## Finding the pressure that gives Li (bcc) a chosen mean nearest-neighbour distance

For Li (bcc), we need the pressure at which its mean nearest-neighbour distance comes to 2.812 Å within 0.008 Å. We find it with PBEsol runs in Quantum ESPRESSO 7.5. Runs can only be done at 0, 1, 2 and 3 GPa.

We start at 0 GPa and obtain 2.974 Å.

Next comes 1 GPa, chosen because pressure usually brings the atoms closer together and the value so far is too high. This run gives 2.910 Å.

From a straight line through the two latest results, the target should lie near 2.5 GPa. The closest setting, 3 GPa, gives 2.814 Å.

That is close enough to the target of 2.812 Å, and the search stops here.